Among 13 crystals of space group P4/mmm that contain iridium, which one reaches a Fermi velocity of 4.675 ×10⁵ m/s, within 0.100 ×10⁵ m/s? Calculations with r2SCAN in VASP 6.6.1 go through them one at a time. Before these calculations, the crystal structures were relaxed with PBEsol.

The mean atomic mass of each candidate is already known and is listed below.

```
candidate  mean atomic mass (u)
CoIrSi2                      77
AlCuIr2                     119
Co2IrMo                     102
NbRhIr2                     145
AlFe2Ir                      83
TaIr2W                      187
NbCo2Ir                     101
VIr                         122
CuIr                        128
Ti2CuIr                      88
TaRhIr2                     167
Co2NiIr                      92
TaIr2Mo                     165
```

The choice is guided by a trend seen earlier for crystals of space group P4/mmm that contain iridium: those with a higher mean atomic mass tend to have a higher Fermi velocity. First up is CoIrSi2, which gives 3.637 ×10⁵ m/s. That is too low, so a crystal with a higher mean atomic mass is next: NbCo2Ir, whose mean atomic mass is 101 u. It gives 3.587 ×10⁵ m/s. Here the rule of thumb fails: NbCo2Ir lands further from the target. Mean atomic mass is clearly only part of the picture. The search continues. Since the value falls short, we turn to VIr, with a higher mean atomic mass of 122 u. The result is 4.704 ×10⁵ m/s. That matches 4.675 ×10⁵ m/s closely enough, so this crystal is the one.